For ZnCd3Se4 (Pm), the strain along [100] under uniaxial stress is varied until the minimum direct gap is within 0.005 eV of 0.493 eV. All runs use PBEsol in VASP 6.6.1. Calculations are available only at 0, +0.8, +1.6 and +2.4 %.

Starting value: 0.557 eV at +0.8 %. The value is above the target, and the direction of change is not yet known. A second run at 0 % gives 0.588 eV. A straight line through the last two runs reaches the target at about +2.45 %. The nearest available setting is +2.4 %, which gives 0.490 eV. The result matches 0.493 eV within the tolerance. The search ends after three runs.